This search asks which biaxial strain in the (0001) plane gives Sb (R-3m) an in-plane stress of -1.463 GPa, with a tolerance of 0.200 GPa. The answer comes from a series of calculations with PBE in the unnamed code. Only -2, -1, +1 and +2 % are available as settings for the runs, and any answer must be chosen from among them.

We begin with a first run at +1 %, which gives 0.871 GPa. Because the current value is too high, we need to push it the other way. Here a basic physical fact helps: more stretching needs more tensile stress. Following it, we choose -2 % and obtain -1.575 GPa.

This is close enough to -1.463 GPa to count as a match, so no further runs are needed. In total we made two runs. Interpolating between the calculated points, we estimate that the value would be exactly -1.463 GPa at roughly -1.86 %.